To find the biaxial strain in the (100) plane giving TiMoN2 (Cc) an in-plane stress of -8.58 GPa (tolerance 0.90 GPa), a series of r2SCAN calculations was run in VASP 6.6.1. Runs are limited to -1.5, -0.75, +0.75 and +1.5 %.

A first calculation at -0.75 % yields -4.21 GPa.
Given that the present value is too high and that more stretching needs more tensile stress, the appropriate next setting is -1.5 %. It gives -8.29 GPa.
This meets the target of -8.58 GPa within the tolerance, and the search stops here.